Here the target is a change in volume per atom of −6.8 % for NiPd3Ge4 (Pm), within 0.2 %, and the quantity we vary is the pressure. Calculations are done with PBE in CP2K 2026.2. Keep in mind that calculations are available only at 2.5, 5, 7.5 and 10 GPa, so the answer has to be one of these settings.

Starting at 2.5 GPa, we find −1.9 %. Result of the first run, at an extreme setting: too high. Settings on one side are therefore excluded, and 7.5 GPa is run next. It gives −5.2 %. The linear estimate through the last two runs is about 9.9 GPa. At 10 GPa, the nearest setting available, the result is −6.7 %. That is close enough to the target of −6.8 %, and the search ends after three runs.